Using PBE in SIESTA, we calculate the maximum atomic spin moment of 8 films with (11-20) faces one at a time until we find one that reaches 1.82 μB within 0.09 μB.

The following table summarises the mean nearest-neighbour distance for all candidates, as obtained in earlier calculations.

| candidate | crystal structure | film | mean nearest-neighbour distance (Å) |
|---|---|---|---|
| AlCoNi(11-20) | P3m1 | 3.9 Å | 2.3971 |
| V2SeS(11-20) | – | 7 Å, S at the surface | 2.4270 |
| VSe(11-20) | – | 7 Å, Se at the surface | 2.5305 |
| V2PSe(11-20) | – | 7 Å, P at the surface | 2.4026 |
| NiAg(11-20) | WC type | 5.5 Å | 2.4891 |
| FeNi(11-20) | WC type | 6.2 Å | 2.4415 |
| KCrS2(11-20) | R-3m | 3.6 Å | 2.5172 |
| CdNiSe2(11-20) | R3m | 4.1 Å | 2.3885 |

Since earlier results for films with (11-20) faces mostly pair a larger mean nearest-neighbour distance with a larger maximum atomic spin moment, we can use the mean nearest-neighbour distance to steer the search among these candidates. Beginning with V2SeS(11-20), we find a maximum atomic spin moment of 2.31 μB. This is too high, so a crystal with a smaller mean nearest-neighbour distance is chosen next: V2PSe(11-20), with a mean nearest-neighbour distance of 2.4026 Å. It gives 1.87 μB. Since this is within the tolerance of the target, this crystal is the one we were looking for.